For BaHfN2 (R3m), we searched for the biaxial strain in the (0001) plane that brings the in-plane stress to 4.211 GPa, allowing a deviation of 0.500 GPa, using PET-MAD-S 1.6+D3(BJ) as implemented in UPET 0.3.1. Runs are available at -2.4, -1.2, +1.2 and +2.4 % and at no other settings.

The first run, at -2.4 %, gives -5.241 GPa. The value so far is too low. Since more stretching needs more tensile stress, the next run moved to -1.2 %, which gave -2.494 GPa. Following a straight line through the two most recent runs, we expect the target around +1.7 %. At +1.2 %, the nearest available setting, we obtain 2.263 GPa. A straight line through the last two runs reaches the target at about +2.2 %. The nearest available setting is +2.4 %, which gives 4.293 GPa. This is close enough to 4.211 GPa to satisfy the tolerance, and the search stops at this point.

For reference, every run discussed so far is collected below in the order it was made.

```
strain (%)  in-plane stress (GPa)
-2.4                       -5.241
-1.2                       -2.494
1.2                         2.263
2.4                         4.293
```